Using PET-OMAD-S in UPET, I calculate the maximum zone-centre phonon frequency without LO shift of 12 crystals that contain lead one by one until one comes to 263.4 cm⁻¹, within 10.0 cm⁻¹. The mean atomic mass is known for all candidates. The table below shows it.

```
candidate          mean atomic mass (u)
GePbTeS (Pmm2)                   109.87
Pb2Se3S (Fmm2)                   113.90
Si2Ge3Pb (I-4m2)                  80.21
GaIr2Pb (P-6m2)                  165.34
Si3Ge4Pb (P3m1)                   72.75
Zn3Pb2SeS4 (R3m)                  81.78
Pt2SnPb7 (Cm)                    195.93
Zn2PbN2 (P-3m1)                   73.19
CdPbSe2 (R-3m)                   119.39
Mg2PbTe2Se (Imm2)                 98.33
V3Pb (Pm-3n)                      90.01
GePbC (P3m1)                      97.28
```

To pick candidates, I rely on what earlier results show for crystals that contain lead: those with a higher mean atomic mass mostly have a lower maximum zone-centre phonon frequency without LO shift. Starting with GePbC, I find 683.9 cm⁻¹. I need a lower value, so I go to a crystal with a higher mean atomic mass. For Pt2SnPb7, with 195.93 u, I get 130.2 cm⁻¹. I draw a straight line through the last two points and read off a mean atomic mass of about 172.20 u. Among those left, GaIr2Pb (165.34 u) is nearest, and I get 182.5 cm⁻¹. From a linear estimate through the last two results, I expect the target near a mean atomic mass of 118.02 u. The closest remaining candidate is CdPbSe2, at 119.39 u. It yields 157.4 cm⁻¹. The result for CdPbSe2 moved away from the target, against the rule of thumb, so mean atomic mass is not all that counts. I continue the search. I need a higher value, so I go to a crystal with a lower mean atomic mass. For GePbTeS, with 109.87 u, I get 142.6 cm⁻¹. Against the rule of thumb, GePbTeS takes me further from the target. The mean atomic mass alone does not decide the result, and I go on. Since the value is too low, I move to Mg2PbTe2Se, whose mean atomic mass is lower at 98.33 u. The result is 263.6 cm⁻¹. The result for Mg2PbTe2Se is 263.6 cm⁻¹, which meets the target. I stop here after six runs.